**Search among point defects in crystals that contain oxygen for a given change in volume per atom**

The question is which of 13 point defects in crystals that contain oxygen has a change in volume per atom of 16.688 %, within 0.700 %. I calculate the change in volume per atom with WC in GPAW 26.7.0, one candidate at a time. Earlier calculations give the distance to the site's neighbours for each candidate, as follows.

```
candidate  crystal structure                                           defect  mean distance to neighbours (Å)
LiH2BrO                 Cmcm                                           25% Te                           2.4439
Y2O3                   P-3m1                                         11.1% As                           2.7368
ZnCdO2                  P3m1  25% N, −2.4% biaxial strain in the (0001) plane                           2.1081
WO2                   rutile                                            25% N                           1.9733
HfMoCO                  P3m1                                           25% Nb                           2.2847
CdO                rock salt                                           25% In                           2.3630
TiSi2O6                 C222                                          16.7% F                           1.7731
HfSiO4              I4_1/amd                                           25% Re                           1.8651
ZnO              zinc blende                                         12.5% Pb                           2.2412
TaWO4                   Cmmm                                         12.5% Br                           2.5977
CaSb2O6                P-31m                                          16.7% N                           2.0699
HfO2                P4_2/nmc                                            25% W                           2.0370
WO3                ReO3 type                                          16.7% N                           1.9419
```

My choice follows a trend from earlier results for point defects in crystals that contain oxygen: a larger distance to the site's neighbours mostly means a larger change in volume per atom.

I began with LiH2BrO with 25% Te. Its change in volume per atom comes out as 4.195 %.

Below the target, so next comes Y2O3 with 11.1% As, whose distance to the site's neighbours is larger at 2.7368 Å. It gives 16.840 %.

That matches the target of 16.688 %, and the search ends after two runs.